**Search among crystals that contain oxygen for a given density**

Which of 14 crystals that contain oxygen has a density within 0.300 g/cm³ of 4.950 g/cm³? Candidates are calculated one by one with PBE in the unnamed plane-wave code. The following table gives the known mean atomic mass of each candidate.

| candidate | structure | mean atomic mass (u) |
|---|---|---|
| ZnO | NiAs type | 41 |
| Sn7O16 | P2/m | 47 |
| Zn3BiO | P-62m | 84 |
| BaZrO3 | Immm | 55 |
| In3GeO2 | P4/mmm | 75 |
| Ta2SiO2 | P-3m1 | 84 |
| LiBiO | P6_3/mmc | 77 |
| Cd3O | P6_3/mcm | 88 |
| TiRu3O8 | Immm | 40 |
| Ir3O | Im-3m | 148 |
| Ag2O | Pn-3m | 77 |
| Be3Te2O | P4mm | 50 |
| PbO | CsCl type | 112 |
| Li2TiO2 | P4/mmm | 19 |

For crystals that contain oxygen, earlier results link a higher mean atomic mass with a higher density in most cases. Candidates are picked on that basis. For the first candidate, Cd3O, the density comes out as 7.701 g/cm³. The result is too high, so the next candidate has a lower mean atomic mass: Be3Te2O, at 50 u. It gives 4.026 g/cm³. Joining the two most recent results by a straight line indicates a mean atomic mass of about 60 u. Among those left, BaZrO3 (55 u) lies nearest and gives 5.422 g/cm³. No remaining candidate has a mean atomic mass between 50 u and 55 u, which is where the results and the search rule place the wanted crystal. The search therefore ends without a match after three runs. Of the crystals computed, BaZrO3 came closest, with 5.422 g/cm³.